### Finding the biaxial strain in the (001) plane that gives CeO2 (fluorite) the wanted volume per atom

The question addressed here is at which biaxial strain in the (001) plane the volume per atom of CeO2 (fluorite) reaches 12.93 Å³, within 0.02 Å³, and calculations with VASP at the r2SCAN level are used to answer it. Because runs can be performed only at -2.4, -1.6, -0.8 and 0 %, the discussion that follows is confined to these settings.

A calculation at 0 % provides the starting value of 13.38 Å³. The result so far was too high, and since stretching a crystal usually gives it more volume, the next run used -1.6 %, which gave 13.08 Å³. On a linear estimate the target lies at about -2.40 %, and at -2.4 %, the nearest setting available, one obtains 12.94 Å³. As this result falls within the tolerance around the target of 12.93 Å³, the search stopped at this point.